### A target ionisation energy among films with (11-20) faces that contain tellurium

For 12 films with (11-20) faces that contain tellurium, PBEsol calculations in VASP 6.6.1 determine the ionisation energy one crystal at a time until one matches 5.44 eV within 0.04 eV. The calculations start from structures already relaxed with PBE.

Earlier calculations give the band gap of each candidate, listed below.

```
candidate	crystal structure	film	band gap (eV)
Ge2SnTeSe2(11-20)	P3m1	8.3 Å	0.762
Ga2SiTe(11-20)	P3m1	8.3 Å	0.866
Al2TeC(11-20)	R3m	5.5 Å	0.165
Sc2Te2Se(11-20)	P-6m2	4.4 Å	0.392
MgCdTe2(11-20)	P3m1	4.6 Å	2.522
Li2Ga2TeSe3(11-20)	–	8 Å, Te at the surface	1.191
PtTeSe(11-20)	P3m1	3.9 Å	0.509
CdSnTeSe(11-20)	R3m	8.7 Å	0.704
ZnTe(11-20)	wurtzite	8.7 Å	1.969
Cd2TeSe(11-20)	R3m	9.1 Å	1.257
Zn3TeSeS(11-20)	P3m1	6.1 Å	1.886
CdHgTeS(11-20)	R3m	8.9 Å	0.947
```

Earlier results for films with (11-20) faces that contain tellurium show that those with a larger band gap mostly have a higher ionisation energy. This guides the choice among the candidates.

The search begins with Ge2SnTeSe2(11-20), which gives 4.90 eV.

That is too low, so the next candidate has a larger band gap: Zn3TeSeS(11-20), at 1.886 eV. It gives 5.65 eV.

The result exceeds the target. We pick Cd2TeSe(11-20), with a smaller band gap of 1.257 eV, and obtain 5.53 eV.

The last two results, joined by a straight line, point to a band gap of about 0.785 eV. Of the candidates left, Ga2SiTe(11-20) lies closest with 0.866 eV. It gives 4.92 eV.

A linear estimate through the last two results gives a band gap of about 1.199 eV for the target. Li2Ga2TeSe3(11-20), at 1.191 eV, comes closest among those left and yields 5.68 eV.

A linear estimate from the last two results places the target near a band gap of 1.088 eV. The closest remaining candidate is CdHgTeS(11-20), at 0.947 eV, which yields 5.46 eV.

This crystal meets the target, and the search ends.